Our goal here is an electron affinity of 5.529 eV for HfS2 (CdI2 type), within 0.006 eV. We vary the number of layers and calculate each setting with LDA in GPAW. Before these calculations, we relax the crystal structures with a different method, PBE+D3(BJ). Here the calculations cover 1, 2, 3 and 5 layers and no other settings.

Running first at 2 layers, we get 5.496 eV. We're below the target, but with a single run we can't tell which direction helps. So we run at 3 layers and get 5.527 eV. That is within the tolerance, so we stop here after two runs.